# Selecting crystals that contain nitrogen by elastic constant C11

The search looks among 8 crystals that contain nitrogen for one with an elastic constant C11 of 512.5 GPa ± 20.0 GPa. Candidates are calculated one by one with r2SCAN in VASP. Values of volume per atom from earlier calculations are available for all candidates and are shown in the following table.

| candidate | structure | volume per atom (Å³) |
|---|---|---|
| Ca6SiBiN2 | Fm-3m | 22.707 |
| BN | zinc blende | 5.896 |
| Ti4C3N | Pm-3m | 9.977 |
| CaCN2 | R-3m | 14.561 |
| TiCdN2 | I-42d | 13.954 |
| ScAlN2 | P4/mmm | 10.052 |
| Ga4SbN3 | P6_3mc | 14.998 |
| Sc4AlN5 | I4/m | 10.893 |

Earlier results show a trend for crystals that contain nitrogen. Those whose volume per atom is larger mostly have a lower elastic constant C11, and this guides the selection.

1. First, Ga4SbN3 is calculated. Its elastic constant C11 is 161.5 GPa.
2. Too low. Next is Ti4C3N, whose volume per atom is smaller at 9.977 Å³. Result: 559.8 GPa.
3. From a straight line through the last two points, the target lies at a volume per atom of about 10.573 Å³, so Sc4AlN5, the nearest remaining candidate at 10.893 Å³, is next and gives 422.1 GPa.
4. That is too low, so a crystal with a smaller volume per atom comes next: ScAlN2, with a volume per atom of 10.052 Å³. It gives 502.3 GPa.

This crystal fits the requirement within the tolerance, which completes the search after four runs.